Finding the biaxial strain in the (110) plane at which Ba2HfTiO6 (P4/mmm) reaches a target minimum direct gap

To locate the biaxial strain in the (110) plane at which Ba2HfTiO6 (P4/mmm) attains a minimum direct gap of 2.362 eV within 0.004 eV, we performed r2SCAN calculations in GPAW at several settings. Runs are available at -3, -2, -1 and 0 % and at no other setting.

A first calculation at 0 % gives a value of 2.382 eV. With the first run placed at the outermost setting and its result above the target, every remaining candidate lies on one side. The next step is -2 %, and it gives 2.336 eV. Drawing a straight line through the two most recent results, we estimate that the target is reached near -0.9 %. We therefore run at -1 %, the closest available setting, and obtain 2.364 eV. With this value inside the tolerance, the search is complete after three runs.